**Reaching a target uniaxial stress in Si2GeSn3N8 (Pm) by adjusting the strain along [010] under uniaxial stress**

For Si2GeSn3N8 (Pm), the aim is a uniaxial stress of 1.97 GPa, within 0.40 GPa. The strain along [010] under uniaxial stress is varied, and each setting is calculated with PET-OMat-S in UPET. Runs can be carried out at -1.5, -0.75, +0.75 and +1.5 %, and at no other setting.

The initial run is made at +1.5 % and gives 4.20 GPa. Because more stretching needs more tensile stress, the search can respond to a value that is too high in a definite way. It continues with -0.75 %. That run gives -2.12 GPa. Drawing a straight line through the two latest points places the target near +0.71 %. The run is made at +0.75 %, the nearest available setting, and gives 2.19 GPa. This meets the target of 1.97 GPa within the tolerance. Three runs were needed in total.